## Search among crystals that contain ruthenium for a target density

The question is which of 11 crystals that contain ruthenium has a density of 6.12 g/cm³, within 0.30 g/cm³. The density is calculated with AM05 in VASP, one candidate at a time. The table lists the known mean atomic mass of each candidate.

\begin{tabular}{lrr}
\hline
candidate & structure & mean atomic mass (u) \\
\hline
Pd3RuSi8 & Pm-3m & 54 \\
NiRuSi4 & P4/mmm & 45 \\
AlCuRu2 & I-4m2 & 73 \\
RuGe & CsCl type & 87 \\
ZrRuAs & P-62m & 89 \\
IrRuSiGe & P4mm & 99 \\
Al2Ru & Cmcm & 52 \\
TaNbRu2 & P4/mmm & 119 \\
TaNbPtRu5 & Pmm2 & 122 \\
CoNi2Ru & F-43m & 69 \\
Al2RhRu & P4/mmm & 64 \\
\hline
\end{tabular}

The choice of candidates relies on earlier results for crystals that contain ruthenium. There, the density mostly rises with the mean atomic mass. Those with a higher mean atomic mass mostly have a higher density. First, AlCuRu2 is tried. Its density is 9.38 g/cm³. Too high. The next pick is NiRuSi4, whose mean atomic mass is lower, at 45 u. It gives 5.46 g/cm³. The target should lie near a mean atomic mass of 50 u, by a straight line through the last two results. Al2Ru has 52 u, the nearest value left. The calculation gives 6.28 g/cm³. This crystal matches the target of 6.12 g/cm³. The search is complete after three runs.